### Controlling the effective electron mass of Al2B2AsN3 (Pmm2) through the pressure

To determine the pressure at which Al2B2AsN3 (Pmm2) attains an effective electron mass of 0.249 mₑ, within 0.010 mₑ, a series of rev-vdW-DF2 calculations was carried out in CP2K. All calculations start from geometries that had been relaxed with rVV10. Calculations are available only at 0, 2, 4 and 6 GPa, so the search is confined to these settings.

The first calculation, at 2 GPa, gives 0.309 mₑ. Since the value exceeds the target and one run gives no indication of direction, the next calculation is placed at 4 GPa, yielding 0.244 mₑ. That result falls within the tolerance, which brought the search to an end. An interpolation between the calculated points places an exact value of 0.249 mₑ near 3.85 GPa.